We search 14 crystals that contain barium for a maximum zone-centre phonon frequency without LO shift of 781.7 cm⁻¹ within 10.0 cm⁻¹, calculating each candidate separately with MACE-MPA-0 in MACE. Each candidate comes with a known mean atomic mass, listed below.

| candidate | mean atomic mass (u) |
|---|---|
| BaSrH4 (P4/mmm) | 38.2 |
| BaZrGa2O6 (R32) | 46.4 |
| BaPdS2O (Cmcm) | 64.8 |
| BaHfTiSnO6 (F-43m) | 57.8 |
| Ba2MnNiO6 (P4/mmm) | 48.4 |
| Ba2ZrHfAs4 (P4mm) | 105.5 |
| Ba2TiPbO6 (Pmm2) | 62.6 |
| Ba2Si3 (Imm2) | 71.8 |
| BaCaTa2O6 (P4/mmm) | 63.5 |
| BaCa2Sn3O9 (P4/mmm) | 47.8 |
| Ba2LaAu3O7 (Pmmm) | 85.9 |
| BaCaGe2O6 (P4/mmm) | 41.9 |
| BaMgPt6O8 (Pm-3) | 91.3 |
| BaSr2Zr3O9 (Cmmm) | 48.7 |

For crystals that contain barium, earlier results link a higher mean atomic mass to a lower maximum zone-centre phonon frequency without LO shift in most cases, and the choice of the next candidate follows this trend.

BaCaTa2O6 comes first and gives a maximum zone-centre phonon frequency without LO shift of 636.4 cm⁻¹. That is too low, so the next candidate has a lower mean atomic mass: BaSr2Zr3O9, at 48.7 u. It gives 781.3 cm⁻¹. This crystal reaches the target of 781.7 cm⁻¹ within the tolerance, and the search stops.